Screening crystals that contain bismuth by Fermi velocity

This part of the data set looks for a crystal among 11 crystals that contain bismuth whose Fermi velocity is 8.922 ×10⁵ m/s, to within 0.200 ×10⁵ m/s. Candidates are calculated one after the other with rSCAN in GPAW.

For every candidate, the mean atomic mass is known in advance and is listed in the following table.

<table>
<tr><th>candidate</th><th>structure</th><th>mean atomic mass (u)</th></tr>
<tr><td>ScBi</td><td>rock salt</td><td>127</td></tr>
<tr><td>PbBi</td><td>CsCl type</td><td>208</td></tr>
<tr><td>NiReBi</td><td>half-Heusler</td><td>151</td></tr>
<tr><td>BiSb</td><td>zinc blende</td><td>165</td></tr>
<tr><td>PtBi</td><td>NiAs type</td><td>202</td></tr>
<tr><td>BiTe</td><td>rock salt</td><td>168</td></tr>
<tr><td>PbBi</td><td>WC type</td><td>208</td></tr>
<tr><td>Rh2Bi</td><td>antifluorite</td><td>138</td></tr>
<tr><td>PdBi</td><td>NiAs type</td><td>158</td></tr>
<tr><td>PbBi</td><td>P4/mmm</td><td>208</td></tr>
<tr><td>BiTe</td><td>P6_3/mmc</td><td>168</td></tr>
</table>

The choice of candidates followed a trend seen in earlier results for crystals that contain bismuth, where a higher mean atomic mass mostly comes with a higher Fermi velocity.

Calculating Rh2Bi first yields a Fermi velocity of 6.272 ×10⁵ m/s. The value falls short, so BiTe (rock salt) is calculated next, as its mean atomic mass of 168 u is higher. This gives 11.948 ×10⁵ m/s. A linear estimate from the last two results suggests a mean atomic mass of about 152 u. Among the crystals not yet calculated, NiReBi is the closest, at 151 u, and its result is 5.447 ×10⁵ m/s. Drawing a straight line through the two most recent results places the target near a mean atomic mass of 160 u. The nearest remaining candidate is PdBi (158 u), which yields 8.978 ×10⁵ m/s. With this the search ended, since this crystal meets the target of 8.922 ×10⁵ m/s, after four runs in total.